Tuning the lattice parameter a of Si (diamond) by pressure

For Si (diamond) I look for the pressure that brings the lattice parameter a to 5.355 Å within 0.005 Å. The runs are PBEsol calculations done in ABINIT. The available settings are limited to 0, 1.5, 3, 4.5 and 6 GPa. No other settings can be run.

The first run, at 0 GPa, gives 5.431 Å. With the value too high at this point, I use the fact that pressure usually shortens the lattice parameters. Accordingly I run 3 GPa next, which gives 5.377 Å. On a straight line through the last two runs the target lies at about 4.2 GPa, so I go to 4.5 GPa, the nearest setting on offer. It gives 5.352 Å. This meets the target of 5.355 Å within the tolerance, so no further run is needed.